This section shows how the biaxial strain in the (001) plane needed for a volume per atom of 22.149 Å³ in SiGe (Cm) can be found by calculation. We accept a deviation of 0.070 Å³ and use r2SCAN+rVV10 in VASP. Only the settings 0, +1, +2 and +3 % are available for the calculations.

To begin with, we try 0 %, and the result is 21.299 Å³.
Our result is too low, and we use what is known to decide the next step. As stretching a crystal usually gives it more volume, the appropriate setting is +1 %. With it we obtain 21.631 Å³.
If we draw a straight line through the last two runs, it meets the target at roughly +2.6 %. We therefore take the nearest available setting, +3 %, and obtain 22.332 Å³.
The runs at +1 % and +3 % lie on either side of the target. We therefore choose +2 %, which lies between them, and obtain 21.976 Å³.
No available setting gives a result within the tolerance. The neighbouring settings +2 % and +3 % give results on either side of the target of 22.149 Å³, yet both miss it. Of these, +2 % comes closest, with 21.976 Å³. Interpolating linearly between them, we would expect the target at about +2.5 %.